## The bulk modulus as a criterion for choosing among crystals of space group R-3m

Among 9 crystals of space group R-3m, one with a bulk modulus of 36.6 GPa, within 0.5 GPa, is wanted. Calculations with r2SCAN+D3(BJ) in VASP 6.6.1 treat one candidate at a time. Previous calculations supply the mean nearest-neighbour distance for all candidates. They are listed below.

```json
[
  {"candidate": "Bi2Se2S", "mean nearest-neighbour distance (Å)": 2.8689},
  {"candidate": "As", "mean nearest-neighbour distance (Å)": 2.5152},
  {"candidate": "InS", "mean nearest-neighbour distance (Å)": 2.5221},
  {"candidate": "La2GeI2", "mean nearest-neighbour distance (Å)": 3.1670},
  {"candidate": "BaTl2O2", "mean nearest-neighbour distance (Å)": 2.6310},
  {"candidate": "La2GeCl2", "mean nearest-neighbour distance (Å)": 2.9740},
  {"candidate": "Bi2Te2S", "mean nearest-neighbour distance (Å)": 3.0154},
  {"candidate": "SrTl2O2", "mean nearest-neighbour distance (Å)": 2.5469},
  {"candidate": "Sb2Se3", "mean nearest-neighbour distance (Å)": 2.8285}
]
```

Among crystals of space group R-3m, a larger mean nearest-neighbour distance has in earlier results mostly gone together with a lower bulk modulus. The search draws on this tendency. The first candidate is Sb2Se3. Its bulk modulus comes out as 35.3 GPa. The value lies below the target. A smaller mean nearest-neighbour distance is called for, and BaTl2O2, at 2.6310 Å, gives 36.7 GPa. This value is close enough to the target of 36.6 GPa. The search among the crystals ends here.